### Screening crystals of space group P-4m2 for a specified volume per atom

Aim: to find which of 13 crystals of space group P-4m2 has a volume per atom of 20.572 Å³, within 0.800 Å³. The volume per atom is calculated with MS2 in GPAW 26.7.0, one candidate at a time.

For each candidate the mean atomic mass is known in advance. The table gives these values.

```
candidate	mean atomic mass (u)
Al2SbAs	62.7
ScAlN2	25.0
SiGe2Sn	73.0
SiSnC2	42.7
InAlSb2	96.3
GaIn2BP4	54.3
Si3Ge	39.2
InBN2	38.4
LiInTe2	94.2
Ge3Pb	106.3
GaAlSb2	85.1
AlSbP2	52.7
GaInN2	53.1
```

Within crystals of space group P-4m2, the mean atomic mass and the volume per atom have so far tended to rise together, those with a higher mean atomic mass mostly having a larger volume per atom. This informs the selection. Al2SbAs is calculated first, giving a volume per atom of 25.990 Å³. This is too high, so a crystal with a lower mean atomic mass is taken next: SiSnC2, with 42.7 u. It gives 12.883 Å³. Linear estimate from the last two results: a mean atomic mass of about 54.4 u. The closest candidate left is GaIn2BP4, at 54.3 u, which gives 20.378 Å³. This crystal meets the target of 20.572 Å³, which concludes the search after three runs.